Selecting among crystals that contain oxygen by their band gap

This page records a search among 12 crystals that contain oxygen for a band gap of 2.524 eV (tolerance 0.200 eV). Each candidate was calculated individually with PBE+D3(BJ) as implemented in CP2K 2026.2.

For each candidate, the mean nearest-neighbour distance has already been calculated. These values are collected below.

| candidate | structure | mean nearest-neighbour distance (Å) |
|---|---|---|
| Sr2TeO | R-3m | 2.85 |
| ZnH2O2 | P-3m1 | 1.21 |
| CdSnO3 | R-3 | 2.11 |
| BaCdO2 | P4/mmm | 2.61 |
| ZnSnO3 | R-3 | 2.05 |
| SiO2 | P1 | 1.62 |
| GaSiGeO6 | P2 | 1.68 |
| K2Sn2O3 | R-3m | 2.34 |
| AlGaCu2O4 | P-3m1 | 1.90 |
| Ga2O3 | C2/m | 1.89 |
| AlAsO4 | P3_221 | 1.72 |
| LiGeNO | Pca2_1 | 1.82 |

Among crystals that contain oxygen, a larger mean nearest-neighbour distance has in earlier results mostly gone together with a smaller band gap, and the search makes use of this.

For ZnSnO3, the first candidate, the calculated band gap is 1.180 eV. As the result falls short of the target, the search moves to a smaller mean nearest-neighbour distance. The next candidate, GaSiGeO6 (1.68 Å), yields 0.000 eV. With GaSiGeO6, the result departed from the target despite the rule of thumb. Other factors besides the mean nearest-neighbour distance evidently play a part, and the search goes on. The next candidate is ZnH2O2, selected for its smaller mean nearest-neighbour distance of 1.21 Å, since the previous value was too low. Its result is 2.500 eV. Since the value is within the tolerance, this crystal is identified as the one sought, and no further candidates need to be examined.